## The share of Zn replaced by Cd at which ZnS (zinc blende) reaches a target volume per atom

At which share of Zn replaced by Cd does the volume per atom of ZnS (zinc blende) reach 21.7 Å³, within 0.3 Å³? This is answered by calculations with PET-OMAD-S in UPET. The possible settings for a run are limited to 0, 25, 50, 75 and 100 %, so the answer has to be found among these values.

The first run, at 25 %, gives 20.5 Å³. This is too low. One run does not show which way to move, so a second run is made at 0 %. It gives 19.2 Å³. Assuming a straight-line dependence through the last two runs, the target would be met at about 48 %. At 50 %, the nearest available setting, the result is 21.8 Å³. With this the target of 21.7 Å³ is met within the tolerance, and the search is complete.